NaF (rock salt): setting the longitudinal speed of sound by share of F replaced by Cl

Goal of this search: a longitudinal speed of sound of 4.65 km/s for NaF (rock salt), with a tolerance of 0.04 km/s. The setting varied is share of F replaced by Cl. Calculations use MACE-MPA-0 in MACE. We may pick from 0, 25, 50, 75 and 100 %. No other setting can be run.

We start at 0 %. The result is 5.38 km/s. Because the first run sat at the end of the range and came out too high, only one side can be searched. 50 % is tried next. It yields 4.77 km/s. That step went the right way, but not far enough. So 75 %, further on, comes next. It gives 4.56 km/s. At this point the search stops. Neither 50 % nor 75 % is within the tolerance, although 4.65 km/s lies between their results. The two are neighbours. Closest is 75 %, with 4.56 km/s. Interpolating linearly gives about 64 % for the target.